Finding the biaxial strain in the (0001) plane that gives Zn4HgSe2S3 (Cm) the wanted volume per atom

We seek the biaxial strain in the (0001) plane at which Zn4HgSe2S3 (Cm) attains a volume per atom of 22.195 Å³ to within 0.060 Å³, determining it through PBEsol calculations in VASP 6.6.1. In practice this question can only be addressed at -2, -1, 0, +1 and +2 %, since these are the only settings at which runs are possible.

Starting at 0 %, one obtains 21.599 Å³. The result so far was too low, and since stretching a crystal usually gives it more volume, the next run used +1 %, which gave 21.883 Å³.

A linear estimate based on the two latest runs gives roughly +2.1 %, and the calculation at the closest available setting, +2 %, returns 22.170 Å³. Since this meets the target of 22.195 Å³ within the tolerance, the search ended here, having required three runs in all.